# A search among germanium-doped crystals for a prescribed substitution energy

The target is a substitution energy of 1.33 eV ± 0.10 eV. Among 17 germanium-doped crystals, candidates are calculated one by one using PET-OMat-S (UPET 0.3.1).

Earlier calculations give the distance to the site's neighbours of each candidate:

| candidate | crystal structure | defect | mean distance to neighbours (Å) |
|---|---|---|---|
| AlInSbAs | R3m | Ge-doped, cell of 28 atoms | 2.57 |
| Ta2AlC | P6_3/mmc | Ge-doped, cell of 32 atoms | 2.98 |
| Co2NiS4 | spinel | Ge-doped, cell of 28 atoms | 2.40 |
| Al3Ga3PN5 | P3m1 | Ge-doped, cell of 36 atoms | 1.93 |
| SiO2 | P4_12_12 | Ge-doped, cell of 24 atoms | 1.75 |
| SrAl4 | I4/mmm | Ge-doped, cell of 25 atoms | 2.66 |
| Cu4SbAs | P4mm | Ge-doped, cell of 24 atoms | 2.67 |
| Sr3AlO4F | I4/mcm | Ge-doped, cell of 36 atoms | 1.79 |
| Sn | diamond | Ge-doped, cell of 32 atoms | 2.73 |
| Al2AsP | P3m1 | Ge-doped, +1.2% biaxial strain in the (0001) plane, cell of 36 atoms | 2.45 |
| ZrCuSiAs | P4/nmm | Ge-doped, cell of 32 atoms | 2.63 |
| Cs2TiPS | Pmmm | Ge-doped, cell of 25 atoms | 2.68 |
| LiBeAs | P4/nmm | Ge-doped, cell of 24 atoms | 2.35 |
| Al2In6AsN7 | Cm | Ge-doped, cell of 32 atoms | 1.94 |
| P3N5 | Imm2 | Ge-doped, cell of 32 atoms | 1.80 |
| Bi2Sb2Te3S3 | – | Ge-doped, sheet, cell of 20 atoms | 2.91 |
| Na3SbO4 | P-43n | Ge-doped, cell of 32 atoms | 1.79 |

For germanium-doped crystals, a lower substitution energy is mostly found together with a larger distance to the site's neighbours, according to earlier results. Candidates are chosen accordingly. The search starts with Ge-doped Cs2TiPS: 0.98 eV. The result is too low. Next is a crystal with a smaller distance to the site's neighbours: Ge-doped ZrCuSiAs, with 2.63 Å. It gives 0.52 eV. The value for Ge-doped ZrCuSiAs does not follow the expected dependence on distance to the site's neighbours. The search proceeds with the remaining candidates. The next candidate, Ge-doped Co2NiS4, has a smaller distance to the site's neighbours (2.40 Å), as the last result was too low. It gives 0.55 eV. The last value lies below the target. Moving to a smaller distance to the site's neighbours, Ge-doped LiBeAs (2.35 Å) is calculated, and 1.35 eV is obtained. The crystal therefore matches the target of 1.33 eV within tolerance, after four runs.